Which of 13 crystals of space group R-3 has a band gap of 1.47 eV, to within 0.20 eV? To find out, the band gap is calculated for one candidate at a time with LDA in SIESTA.

Previous calculations supply the formation energy of all the candidates, gathered in the table below.

```
candidate  formation energy (eV/atom)
HfCdO3                          −3.00
YScO3                           −4.01
TiNb2Se6                        −0.98
Ir3RuSe8                        −0.27
MoSn2Te6                        −0.11
CsAlC2O6                        −2.24
Zr2TiSe6                        −1.33
MgHfO3                          −3.60
LiNbO3                          −2.95
IrRu3Se8                        −0.41
AlGaO3                          −2.94
GaInO3                          −2.13
TiW2Se6                         −0.58
```

Looking at earlier results for crystals of space group R-3, a higher formation energy generally comes with a smaller band gap. This trend, limited to crystals of space group R-3, shapes the search.

The first candidate is TiNb2Se6, with a band gap of 0.00 eV. The result falls short, pointing to a crystal with a lower formation energy. We take CsAlC2O6, at −2.24 eV/atom, and obtain 4.51 eV. Joining the last two results with a straight line gives a formation energy of about −1.39 eV/atom for the target, and among the remaining crystals Zr2TiSe6 (−1.33 eV/atom) lies nearest. Its result is 0.00 eV. That is too low, so the next candidate should have a lower formation energy: GaInO3, with −2.13 eV/atom. It gives 1.73 eV. That brings the search to a close, empty-handed. Both the rule used to pick candidates and the results in hand indicate that the crystal sought would have a formation energy in the range from −2.13 eV/atom to −1.33 eV/atom. There is, though, no candidate yet to be tried within that range. Across all four runs, the nearest figure was 1.73 eV, for GaInO3.